Crystals that contain sulfur screened by minimum direct gap

We look for a minimum direct gap of 0.92 eV, within 0.05 eV, among 9 crystals that contain sulfur. The minimum direct gap is calculated with PBE in VASP, one candidate at a time. The geometry of each crystal was relaxed earlier, using PBEsol. For each candidate we already know the mean atomic mass. The table lists it.

```
candidate         mean atomic mass (u)
ZrS2 (P2_1/c)                     51.8
Pb5SeS4 (R-3m)                   124.3
SnSeS (P1)                        76.6
GaBiS3 (P2_1/m)                   75.0
In2CdS4 (spinel)                  67.2
GeSnTeS (R3m)                     87.8
Pb4TeSe2S (C2/m)                 143.3
Zn4TeSe2S (Pmm2)                  72.4
Na3LiS4 (P-6m2)                   25.5
```

Earlier results for crystals that contain sulfur link the two properties the opposite way: a higher mean atomic mass mostly comes with a smaller minimum direct gap. This holds for crystals that contain sulfur, and we use it to guide the choice.

1. Our first calculation is for Pb4TeSe2S. It gives 0.39 eV.
2. The result is too low. We move to a lower mean atomic mass and take GeSnTeS (87.8 u). It gives 0.20 eV.
3. The result for GeSnTeS moved away from the target. That goes against the rule of thumb. So the mean atomic mass is not all that counts. The search goes on. We are below the target. So we look for a lower mean atomic mass. Na3LiS4, at 25.5 u, gives 1.18 eV.
4. From the last two results, a straight line points to a mean atomic mass of roughly 42.0 u. We take ZrS2, with 51.8 u, as the closest. It gives 0.93 eV.

This is the crystal we were looking for.